# How the shear strain between [0001] and [1-100] controls the Fermi velocity of WN (wurtzite)

Here the task is to find which shear strain between [0001] and [1-100] gives WN (wurtzite) a Fermi velocity of 3.874 ×10⁵ m/s, within 0.010 ×10⁵ m/s, and PBEsol calculations in VASP do the work. What we have to work with is a fixed set of settings, namely 0, +1.5, +3 and +4.5 %.

Beginning at +1.5 %, the result is 3.962 ×10⁵ m/s.

That's above the target. Since one run can't tell us the direction, we add a run at 0 %, which gives 4.043 ×10⁵ m/s.

The linear estimate from the last two runs is about +3.1 %. We take +3 %, as close as we can get, which gives 3.877 ×10⁵ m/s.

That result is within the tolerance, and the search ends.